Which of 9 films with (11-20) faces that contain phosphorus reaches an electron affinity of 4.141 eV, within 0.030 eV? We answer by computing candidates in turn with LDA in GPAW. The geometries come from an earlier relaxation with r2SCAN.

The following table lists the band gap of every candidate from earlier calculations.

| candidate | crystal structure | film | band gap (eV) |
|---|---|---|---|
| Cd2PCl(11-20) | P3m1 | 8.6 Å | 0.7 |
| GaBP2(11-20) | R3m | 3.5 Å | 1.5 |
| AlP(11-20) | wurtzite | 7.7 Å | 1.9 |
| Ca2PI(11-20) | R-3m | 8.6 Å | 1.4 |
| Al2PN(11-20) | R3m | 8.7 Å | 0.7 |
| GaInP2(11-20) | R3m | 8.0 Å | 1.3 |
| GaAlP2(11-20) | P3m1 | 9.6 Å | 1.6 |
| AlGeP(11-20) | P3m1 | 9.8 Å | 0.4 |
| AlGa2AsP2(11-20) | P3m1 | 7.9 Å | 1.1 |

The choice of candidates follows a trend in earlier results for films with (11-20) faces that contain phosphorus. There, a larger band gap mostly comes with a smaller electron affinity. GaBP2(11-20) is calculated first. The result is 4.365 eV. Since the value is above the target, we try GaAlP2(11-20), with a larger band gap of 1.6 eV. This gives 4.151 eV. The target, 4.141 eV, is thus met by this crystal. In total the search took two runs.